Candidates: 9 films with (001) faces that contain oxygen. The ionisation energy of each is calculated in turn with PBE in the unnamed code until one reaches 7.242 eV within 0.020 eV.

For each candidate, band gap is already available from earlier calculations:

```
candidate     crystal structure    film  band gap (eV)
YTaO4(001)                 P2_1  10.8 Å          2.432
Zr3HfO8(001)               Immm   6.9 Å          3.747
TaInO4(001)                P2/c   5.2 Å          2.646
HfGeO4(001)              I4_1/a   8.0 Å          3.468
SrMoO4(001)              I4_1/a   9.1 Å          3.669
SiGeO4(001)              P2_1/c   9.4 Å          2.642
MoPbO4(001)              I4_1/a   6.2 Å          3.127
HfTiO4(001)                P2/c  10.2 Å          2.825
WPbO4(001)               I4_1/a   9.2 Å          3.330
```

For films with (001) faces that contain oxygen, earlier results show that those with a larger band gap mostly have a higher ionisation energy. The next candidate is chosen on this basis.

1. Starting with HfTiO4(001), the calculated ionisation energy is 6.772 eV.
2. The last value is too low. Moving to a larger band gap, the next candidate is MoPbO4(001), with 3.127 eV. It gives 7.206 eV.
3. Since the value falls short of the target, WPbO4(001) is chosen next for its larger band gap of 3.330 eV. Result: 7.256 eV.

This crystal meets the target of 7.242 eV within tolerance. The search ends after three runs.